We vary the biaxial strain in the (001) plane for Ca3BN3 (P4/mmm). The goal is a volume per atom of 13.9 Å³, within 0.1 Å³. The calculations use PBE+rVV10L in VASP. Only a fixed set of settings is available. These are -3.6, -2.4, -1.2 and 0 %.

The first run is at 0 %. It gives 14.6 Å³. So far the result is too high. Since stretching a crystal usually gives it more volume, we move to -1.2 %. The result is 14.4 Å³.

By a straight line through the last two points, the target lies at about -4.2 %. We run at -3.6 %, the nearest setting. This gives 13.9 Å³. The value lies within the tolerance. We stop after three runs.